Screening crystals that contain germanium by minimum direct gap

We look for a minimum direct gap of 4.188 eV, within 0.200 eV, among 11 crystals that contain germanium. One crystal is calculated at a time. The method is GFN1-xTB, and the program is tblite.

Each candidate has a known mean atomic mass. These values are listed here.

```json
[
  {"candidate": "Si6Ge5Sn (Cm)", "mean atomic mass (u)": 54.2},
  {"candidate": "Si2Ge3 (R3m)", "mean atomic mass (u)": 54.8},
  {"candidate": "SiGe (zinc blende)", "mean atomic mass (u)": 50.4},
  {"candidate": "Si5GeN8 (Pm)", "mean atomic mass (u)": 23.2},
  {"candidate": "Si4Ge5Pb (I-4m2)", "mean atomic mass (u)": 68.3},
  {"candidate": "GeC7 (P-43m)", "mean atomic mass (u)": 19.6},
  {"candidate": "SiGe4 (C2/m)", "mean atomic mass (u)": 63.7},
  {"candidate": "GeC (zinc blende)", "mean atomic mass (u)": 42.3},
  {"candidate": "ZrSi4GeN8 (I-4)", "mean atomic mass (u)": 27.7},
  {"candidate": "SiGe3C4 (P-43m)", "mean atomic mass (u)": 36.8},
  {"candidate": "Si2GeN4 (I-42d)", "mean atomic mass (u)": 26.4}
]
```

Earlier results for crystals that contain germanium show a trend. Those with a higher mean atomic mass mostly have a smaller minimum direct gap. This trend guides the choice of candidates.

Candidate one is SiGe. Its calculated minimum direct gap is 1.857 eV. This lies below the target. Next is Si2GeN4, whose mean atomic mass is lower, at 26.4 u. Its result is 3.681 eV. A linear estimate from the last two results points to a mean atomic mass near 19.7 u. The closest remaining candidate is GeC7 (19.6 u). Its result is 4.478 eV. A straight line through the last two results puts the target at a mean atomic mass of about 22.1 u. Of the crystals left, Si5GeN8 comes nearest, with 23.2 u. It gives 4.119 eV. This matches the target of 4.188 eV within the tolerance. The search ends with this crystal.